# The lattice parameter a of In6SbAs2P3 (P-4m2) as a function of pressure

For In6SbAs2P3 (P-4m2), we want the pressure at which its lattice parameter a equals 4.29 Å within 0.01 Å. Runs with GFN1-xTB in tblite 0.8.0 settle this. Calculations were possible only at 0, 2, 4, 6 and 8 GPa.

At 0 GPa, the first calculation gives 4.31 Å. The value so far is too high. Since pressure usually shortens the lattice parameters, the next setting should lie on the side that corrects this, so we try 4 GPa, which gives 4.23 Å.

The target lies between the results at 0 GPa and 4 GPa, so we try 2 GPa, which lies between them. It gives 4.26 Å. Between the neighbouring settings 0 GPa and 2 GPa, the result passes from one side of 4.29 Å to the other, yet neither value is within the tolerance. We therefore keep 0 GPa, which gives 4.31 Å. A straight line through the two results suggests that the target would be met at about 0.8 GPa.

All of the runs described above are gathered in the table that follows, in the order they were made.

\begin{tabular}{lr}
\hline
pressure (GPa) & a (Å) \\
\hline
0 & 4.31 \\
4 & 4.23 \\
2 & 4.26 \\
\hline
\end{tabular}